Finding the share of Te replaced by Se at which Li2AlGaTe4 (Pc) reaches a target volume per atom

Target: a volume per atom of 30.193 Å³ ± 0.300 Å³ for Li2AlGaTe4 (Pc). Runs with r2SCAN in VASP vary the share of Te replaced by Se until the target is met. Runs are possible only at 0, 50, 75 and 100 %.

The first run, at 100 %, gives 23.221 Å³. The opening run takes an extreme setting. Its value comes out too low, so only the settings on one side stay in play. Next is 75 %, which gives 24.792 Å³. The change points the right way but falls short. We continue to 0 % and get 30.068 Å³. The result is close enough to the target of 30.193 Å³. The search stops here.

All runs described above appear here in the order of their execution.

\begin{tabular}{lr}
\hline
share replaced (\%) & volume per atom (Å³) \\
\hline
100 & 23.221 \\
75 & 24.792 \\
0 & 30.068 \\
\hline
\end{tabular}